At what biaxial strain in the (11-20) plane does the density of In5P3N2 (R3m) come to 5.571 g/cm³, within 0.010 g/cm³? To answer this, we ran calculations with r2SCAN in VASP 6.6.1 at a sequence of settings. Only the settings -3, -2, -1 and 0 % were available for runs, and no values between them have been computed.

The first run, at 0 %, gave 5.378 g/cm³. Since stretching a crystal usually lowers its density, and the value found so far was too low, the search shifted to −1 %, where the result was 5.441 g/cm³. Drawing a straight line through the two most recent results puts the target near −3.1 %. We therefore chose −3 %, which is as close as the settings allow, and found 5.570 g/cm³. This lies within the tolerance, so the search ended here after three runs.